Sought: the biaxial strain in the (001) plane at which Al (fcc) has a c-axis product of resistivity and mean free path of 4.944 ×10⁻¹⁶ Ω m², within 0.004 ×10⁻¹⁶ Ω m². Calculations with PBEsol in SIESTA 5.4.2. Of all settings, only -1.5, -0.75, +0.75 and +1.5 % can be used for runs.

At +0.75 % the value is 5.079 ×10⁻¹⁶ Ω m².

The result is too high, but a single run does not give the direction. At -1.5 %: 4.944 ×10⁻¹⁶ Ω m².

That matches 4.944 ×10⁻¹⁶ Ω m² within tolerance, and the search stops here, after two runs.